## How to tune the Fermi velocity of CoPtO2 (R-3m) through the shear strain between [1-100] and [11-20]

We look for the shear strain between [1-100] and [11-20] at which CoPtO2 (R-3m) has a Fermi velocity of 5.72 ×10⁵ m/s. A result within 0.01 ×10⁵ m/s of this counts as a match. All runs use rev-vdW-DF2 in CP2K. Only the following settings are open to us for calculations: 0, +1.5, +3 and +4.5 %. Any answer must come from one of these.

Our first calculation is at 0 %, and the result is 5.81 ×10⁵ m/s. With +1.5 %, the next run gives 5.72 ×10⁵ m/s. We chose this setting because the first run, made at one end of the range, gave a value that was too high, which leaves only the settings on one side. That result lies within the tolerance, and we can stop here. The search took two runs.